Adjusting biaxial strain in the (001) plane to obtain a given band gap for MgGeO3 (Pnma)

Using VASP with LAK, I determine at which biaxial strain in the (001) plane the band gap of MgGeO3 (Pnma) is 4.01 eV, to within 0.02 eV. The crystal structures were relaxed beforehand with PBEsol. My calculations are restricted to the settings -0.5, 0, +0.5 and +1 %, so I cannot evaluate any value in between.

Run 1 is at 0 %. It gives 4.06 eV.
Too high so far. Since a single point does not tell me the direction, I run at +1 % as well and obtain 3.90 eV.
A straight line through the last two runs reaches the target at about +0.31 %. The nearest available setting is +0.5 %, which gives 3.98 eV.
I stop here with no setting inside the tolerance. The results for the adjacent settings 0 % and +0.5 % lie on either side of 4.01 eV. Of these, +0.5 % comes closer, at 3.98 eV. Interpolating linearly between them, I would expect the target at about +0.31 %.